**Search of crystals of space group P3m1 for a wanted Young's modulus**

To find a crystal among 9 crystals of space group P3m1 with a Young's modulus of 93 GPa (within 8 GPa), I calculated candidates one at a time using PET-OMAD-S in UPET 0.3.1.

The table below lists the volume per atom of each candidate, as known from earlier calculations.

| candidate | volume per atom (Å³) |
|---|---|
| Al2PN | 15.0 |
| Mg2HgAsP | 20.4 |
| Si2Sn3Pb3 | 32.9 |
| TaWMoAs3 | 16.2 |
| Pb3TeSeS | 29.1 |
| YInN2 | 16.6 |
| CuAsS2 | 17.7 |
| Ga3Sb2As | 26.6 |
| Zr3Hf2NbN6 | 11.4 |

Earlier results for crystals of space group P3m1 show that those with a larger volume per atom mostly have a lower Young's modulus, which helps guide the choice.

First up is Mg2HgAsP, which gives 59 GPa. Too low. Moving to a smaller volume per atom, the next candidate is CuAsS2 at 17.7 Å³, giving 74 GPa. A straight line through the last two results puts the target at a volume per atom of about 14.3 Å³. Of those left, Al2PN comes nearest (15.0 Å³), and it gives 119 GPa. The last two results, joined by a straight line, reach the target at a volume per atom of about 16.6 Å³. So next is YInN2, with 16.6 Å³, giving 94 GPa. Close enough: this is the crystal that was wanted.